At what pressure does the mean nearest-neighbour distance of Zr2HfTiO8 (P-4m2) reach 2.0233 Å, within 0.0004 Å? We answer this with calculations using PBE in VASP. Only the following settings are available for runs: 0, 4, 8 and 16 GPa.

We begin at 0 GPa and obtain 2.0317 Å. Here pressure usually brings the atoms closer together. With the value so far too high, that places the next run at 8 GPa, and the result there is 2.0276 Å. If the value changes linearly, the target lies at about 16.4 GPa. So we take 16 GPa, the nearest setting, and find 2.0230 Å. Since this is within the tolerance, the search is finished after three runs.